A volume per atom to order: choosing from crystals of three elements

Which of 10 crystals of three elements has a volume per atom of 14.211 Å³, within 0.700 Å³? I calculated the volume per atom with PET-OMAD-S in UPET, one candidate at a time.

The table gives the mean atomic mass of each candidate, which I knew beforehand:

| candidate | mean atomic mass (u) |
|---|---|
| Zr3Ge3N8 (R-3m) | 43.1 |
| CaMgO2 (P4/mmm) | 24.1 |
| Pd6SiGe2 (P-6) | 90.2 |
| NiSi3P4 (I-42m) | 33.4 |
| GeSn2Te4 (C2/m) | 117.2 |
| BaAl2Ga2 (I4/mmm) | 66.1 |
| Al4PN3 (Pm-3m) | 22.6 |
| ZrSn3Te8 (R-3m) | 122.3 |
| CaZnO2 (P4/mmm) | 34.4 |
| SiSnC (Cm) | 52.9 |

For crystals of three elements, earlier results show a clear tendency: a higher mean atomic mass mostly comes with a larger volume per atom. I let this guide the choice. The search opens with Al4PN3, whose volume per atom turns out to be 10.443 Å³. The result is below the target, so I picked Zr3Ge3N8, whose mean atomic mass is higher at 43.1 u. It gives 11.821 Å³. A straight line through the last two results puts the target at a mean atomic mass of about 78.7 u. Of the remaining candidates, Pd6SiGe2 comes nearest (90.2 u), and it gives 14.489 Å³. That value is what I was looking for, so the search ends with this crystal.